### Finding the pressure that gives Li4MgGeO4 (C2/m) a desired lattice parameter c

The aim here is to find the pressure at which Li4MgGeO4 (C2/m) has a lattice parameter c of 5.5524 Å to within 0.0060 Å. We address this with PBEsol in SIESTA 5.4.2. Runs are available at 0, 2.5, 5 and 7.5 GPa and at no other settings.

At 0 GPa, the starting point, the result is 5.6305 Å.

The value so far is too high. Since pressure usually shortens the lattice parameters, the next run moved to 5 GPa, which gave 5.5534 Å. This is within the tolerance of the target value, so the search ends here after two runs.